Finding the biaxial strain in the (10-10) plane that gives ZrB2 (P6/mmm) the electron mean free path at 300 K we want

Here is how I looked for the biaxial strain in the (10-10) plane that brings the electron mean free path at 300 K of ZrB2 (P6/mmm) to 48.65 nm, within 0.30 nm. All runs used r2SCAN in the unnamed code. Only -1, -0.5, 0, +0.5 and +1 % are available as settings for these runs.

The first run, at 0 %, gave 47.20 nm. It came out too low. To find out which way to go, I ran -0.5 % as well and got 48.65 nm. That was close enough, so the search ended after two runs.